# Which of the films with (11-20) faces that contain nitrogen has the wanted surface energy?

The aim is to find, among 11 films with (11-20) faces that contain nitrogen, a crystal whose surface energy is 1.98 J/m² within 0.07 J/m². We calculate one candidate after another, using SevenNet-0 in SevenNet 0.13.0. The following table summarises what earlier calculations tell us about the mean nearest-neighbour distance of each candidate.

| candidate | crystal structure | film | mean nearest-neighbour distance (Å) |
|---|---|---|---|
| ScN(11-20) | P6_3/mmc | 9.2 Å | 2.07 |
| ZrHfTiN3(11-20) | P3m1 | 6.3 Å | 2.06 |
| CrN(11-20) | WC type | 8.0 Å | 1.92 |
| TaN(11-20) | WC type | 10.2 Å | 2.15 |
| GaBN2(11-20) | P3m1 | 7.2 Å | 1.62 |
| ZrHfCN(11-20) | R3m | 8.1 Å | 2.20 |
| TiNb3N4(11-20) | P-6m2 | 5.9 Å | 2.07 |
| TaVN2(11-20) | P-6m2 | 4.3 Å | 1.98 |
| B4AsPN2(11-20) | R3m | 4.5 Å | 1.65 |
| ScAlInN3(11-20) | P3m1 | 7.8 Å | 2.08 |
| Y2ScAlN4(11-20) | R-3m | 8.2 Å | 2.13 |

Within films with (11-20) faces that contain nitrogen, earlier results show the mean nearest-neighbour distances and surface energies mostly rising together, with a larger mean nearest-neighbour distance usually meaning a higher surface energy. This is what guides our choice.

1. We start with ZrHfCN(11-20), which gives 2.58 J/m².
2. To bring the result down, we choose ZrHfTiN3(11-20), whose mean nearest-neighbour distance is smaller at 2.06 Å. The calculation gives 2.16 J/m².
3. A linear estimate from the last two results places the target near a mean nearest-neighbour distance of 2.00 Å. The closest remaining candidate is TaVN2(11-20), at 1.98 Å, which gives 1.95 J/m².

So this is the crystal in question, and no further candidates need to be checked.